# Finding the biaxial strain in the (0001) plane that gives KYS2 (R-3m) a chosen in-plane stress

The aim is to find the biaxial strain in the (0001) plane for which KYS2 (R-3m) has an in-plane stress of -3.31 GPa, with a tolerance of 0.30 GPa. Each run is a calculation with PBE in the unnamed plane-wave code. Calculations are available only at the following settings: -3, -1.5, +1.5 and +3 %.

The first run, at +3 %, gives 2.78 GPa. We know that more stretching needs more tensile stress. With the value too high, the next run uses +1.5 % and gives 1.45 GPa. From a linear estimate based on the last two runs, the target should lie at about -3.9 %. Running at -3 %, the closest available setting, gives -3.32 GPa. With this result the target of -3.31 GPa is met, and the search ends.

The runs described so far are summarised below, in the order in which they were made.

| strain (%) | in-plane stress (GPa) |
|---|---|
| 3 | 2.78 |
| 1.5 | 1.45 |
| -3 | -3.32 |